## Finding the biaxial strain in the (001) plane that gives WSnO5 (Pm) a chosen band gap

For WSnO5 (Pm), the task is to find the biaxial strain in the (001) plane at which the band gap equals 2.91 eV to within 0.01 eV. The runs below are PBE0@PBE calculations done in GPAW 26.7.0. Before these calculations, the structures had been relaxed with another method, PBEsol. You may choose only among -1, -0.5, 0, +0.5 and +1 %, since no other settings can be run.

At 0 %, the first run gives a value of 2.80 eV. This is too low, and a single run does not show which way to go. So a second run is made at +0.5 %. It gives 2.76 eV. A straight line through the last two runs reaches the target at about -1.38 %. The nearest available setting is -1 %, which gives 2.91 eV. This meets the tolerance, and the search finishes.